To find out at which pressure the density of CsSnBr3 (cubic perovskite) equals 5.30 g/cm³ within 0.04 g/cm³, a series of r2SCAN runs was made in the unnamed code. Keep in mind that results exist only at -2, -1, 0, 0.3, 0.7, 0.9, 1.5, 2.1, 3, 4.5, 5, 7.5, 9, 10 and 30 GPa.

The search begins at 4.5 GPa, with a result of 4.78 g/cm³. So far the result is too low. We know that pressure raises the density, so the search moves to 5 GPa. That run gives 4.83 g/cm³. A straight line through the last two runs reaches the target at about 9.70 GPa. The nearest available setting is 10 GPa, which gives 5.32 g/cm³. That result is within the tolerance, which ends the search.